The aim of this series of runs is to find the strain along [0001] under uniaxial stress at which the density of SnGeSiC (P3m1) reaches 5.13 g/cm³, within 0.01 g/cm³. Each run is a PBEsol calculation in GPAW 26.7.0. The settings available for runs are 0, +1.2, +2.4 and +3.6 %, and each run uses exactly one of them.

The first run, at 0 %, gives 5.22 g/cm³.

The value so far was too high, and since stretching a crystal usually lowers its density, the search moved to +1.2 %, which gave 5.18 g/cm³.

A linear estimate from the last two runs places the target near +2.7 %, so the next run is made at the nearest available setting, +2.4 %. It yields 5.13 g/cm³.

As this lies within the tolerance of the target, the search ended at this point.